For Zn2SeS (P3m1), the aim is a density of 4.74 g/cm³, within 0.01 g/cm³, and the quantity to be varied is the biaxial strain in the (0001) plane. The calculations were carried out at the PBEsol level in GPAW 26.7.0. Calculations are, however, available only at -0.8, 0, +0.8 and +1.6 %, so the answer must be drawn from these settings alone.

The first run, at −0.8 %, gives 4.90 g/cm³. 0 % is the setting taken next. The reasoning is straightforward: the value is at present too high, and stretching a crystal usually lowers its density. At 0 % the calculation gives 4.84 g/cm³. A linear estimate from the last two points places the target near +1.33 %, so the next run is at +1.6 %, the closest setting available. It gives 4.74 g/cm³. The result lies within the tolerance, so no further runs are needed.